## Strain along [001] under uniaxial stress at which Sb2AsPO10 (C2) attains the wanted density

For Sb2AsPO10 (C2), the strain along [001] under uniaxial stress giving a density of 4.659 g/cm³ within 0.005 g/cm³ is located with PET-OMAD-S calculations in UPET 0.3.1. Calculations can be carried out only at -2.25, -1.5, -0.75 and 0 %.

Starting at -0.75 %, the result is 4.627 g/cm³.

It is known that stretching a crystal usually lowers its density. With the current value too low, -2.25 % was therefore chosen next, and 4.690 g/cm³ was obtained.

The linear estimate based on the last two runs is -1.51 %. Taking the nearest available setting, -1.5 %, yields 4.658 g/cm³.

With this, 4.659 g/cm³ is matched within the tolerance after three runs, and the search is closed.

All runs described above are listed below in the order in which they were made.

| strain (%) | density (g/cm³) |
|---|---|
| -0.75 | 4.627 |
| -2.25 | 4.690 |
| -1.5 | 4.658 |